For InAs (zinc blende), the share of As replaced by P is varied until the mean nearest-neighbour distance is within 0.0040 Å of 2.5899 Å. The runs use r2SCAN in the unnamed code. No runs can be made at settings other than 0, 25, 50, 75 and 100 %.

Starting at 0 %, the result is 2.6446 Å. The first run used the setting at one end of the range. Its value was too high. Only settings on one side are left, so 25 % is next. It gives 2.6017 Å. The previous step did not go far enough, so 75 % is tried next, with the result 2.5726 Å. The linear estimate from the last two runs is about 45 %. The closest setting that can be run is 50 %, and it gives 2.5873 Å. This is within the tolerance, and the search ends here.